**Search over biaxial strain in the (0001) plane for a target minimum direct gap in Si3Ge (R3m)**

We want to know the biaxial strain in the (0001) plane at which Si3Ge (R3m) has a minimum direct gap of 1.50 eV, to within 0.05 eV. The runs below were done with HSE03 in the unnamed code. The atomic positions and cell shapes were taken from a prior relaxation with PBEsol. Keep in mind that runs exist for -2, -1, 0, +1 and +2 % only.

We start at 0 %, which gives 1.65 eV. This value is too high. With only one run we cannot tell in which direction to move, so we try -1 % next and get 1.80 eV. A straight line through the last two runs reaches the target at about +1.0 %. The nearest setting available is +1 %, which gives 1.39 eV. The closest result is 1.39 eV, obtained with +1 %. That setting and its neighbour form the pair 0 % and +1 %, whose results bracket 1.50 eV without either falling within the tolerance. A straight line between them meets the target at approximately +0.6 %.